Sc2Al3In2N7 (R3m): finding the right biaxial strain in the (0001) plane for a target volume per atom

Take Sc2Al3In2N7 (R3m). Which biaxial strain in the (0001) plane gives it a volume per atom of 10.88 Å³, to within 0.05 Å³? We'll find out by running SevenNet-0 in SevenNet. We can't pick any setting we like. We can run at -3, -1.5, 0, +1.5 and +3 %, and only there.

First run: 0 %. Result: 10.62 Å³. Right now we are too low. Here is the physics: stretching a crystal usually gives it more volume. That points to +3 %. The result is 11.11 Å³.

The straight line through the last two results reaches the target near +1.6 %. So next is +1.5 %, the closest we have. That gives 10.87 Å³. That is inside the tolerance. We end the search after three runs.